**Target density of states near the Fermi level of LiZnFe2As2 (P4mm): determination of the strain along [001] under uniaxial stress**

At which strain along [001] under uniaxial stress does the density of states near the Fermi level of LiZnFe2As2 (P4mm) reach 0.533 states/eV per atom, within 0.005 states/eV per atom? Calculations with PBEsol in GPAW answer this. Calculations are available only at -1, 0, +1 and +2 %.

First run: 0 %, with 0.570 states/eV per atom. Too high. One run gives no direction, so a second is made at +1 %: 0.603 states/eV per atom.

The last two runs, joined by a straight line, reach the target at about -1.1 %. The run at -1 %, the nearest setting, yields 0.536 states/eV per atom. The target 0.533 states/eV per atom is met within the tolerance, which ends the search after three runs.